For NiCu7Ag2Pt2 (Pmmm), we look for the biaxial strain in the (001) plane at which the volume per atom comes to 12.59 Å³, allowing 0.02 Å³ either way. We use PBEsol in VASP for each calculation. Only the settings -3.6, -2.4, -1.2 and 0 % can be used for the runs, so we have to pick from this list.

At 0 %, the first calculation gives 12.80 Å³. Our result is too high, so we need to move the setting. We know that stretching a crystal usually gives it more volume. That points us to -1.2 %, which gives 12.70 Å³. If we draw a straight line through the last two results, it hits the target at about -2.5 %. We run the nearest available setting, -2.4 %, and get 12.60 Å³. Good, that lies within the tolerance of the target value. The search ends here.